The target is a pressure of 10.4 GPa for HgTe (zinc blende), within 0.8 GPa. We calculate with PBEsol in the unnamed code to locate the isotropic strain that gives it. Runs are available at -5.31, +0.37, +0.63, +0.98, +2.91 and +5.69 % and at no other setting.

Our first run uses +5.69 % and returns -4.5 GPa. It is known that compressing the lattice raises the pressure. As the present result is too low, the search continues with +2.91 % and finds -2.9 GPa. The value moves toward the target without reaching it, so the next run goes further, to +0.98 %, and yields -1.1 GPa. The step helps but not enough. A run further on, at +0.63 %, returns -0.8 GPa. The change points the right way but falls short. We go on to -5.31 % and obtain 10.5 GPa. That meets the target of 10.4 GPa within the tolerance, and the search stops after five runs.